Goal: find which of 12 films with (111) faces has a surface energy of 1.16 J/m², within 0.06 J/m². We calculate the surface energy one candidate at a time with PET-OMat-S in UPET 0.3.1. Earlier calculations give the mean nearest-neighbour distance for all candidates, collected in this table.

```
candidate,crystal structure,film,mean nearest-neighbour distance (Å)
MgIn3(111),Cu3Au type,8.0 Å,3.25
Sn(111),fcc,5.6 Å,3.21
Cu3Pd(111),Cu3Au type,4.3 Å,2.57
Fe3Pt(111),Cu3Au type,4.3 Å,2.54
Ag2Ru(111),antifluorite,3.6 Å,2.62
TiAl3(111),Cu3Au type,4.6 Å,2.74
YB6(111),Pm-3m,9.3 Å,1.80
TiZn3(111),Cu3Au type,8.9 Å,2.67
MgAg3(111),Cu3Au type,7.1 Å,2.93
GaNi3(111),Cu3Au type,8.3 Å,2.49
Fe3Ni(111),Cu3Au type,6.0 Å,2.45
FePd3(111),Cu3Au type,4.5 Å,2.59
```

Among films with (111) faces, a larger mean nearest-neighbour distance mostly goes with a lower surface energy in earlier results. We use that to guide the choice.

The first run is MgAg3(111), giving 0.76 J/m².

Below target. Next is TiZn3(111), with a smaller mean nearest-neighbour distance (2.67 Å). Result: 1.31 J/m².

Going by a linear estimate, the target sits at a mean nearest-neighbour distance of about 2.74 Å. We ran TiAl3(111) (2.74 Å), the closest left, and got 1.19 J/m².

So this crystal is the one the search was after. Done after three runs.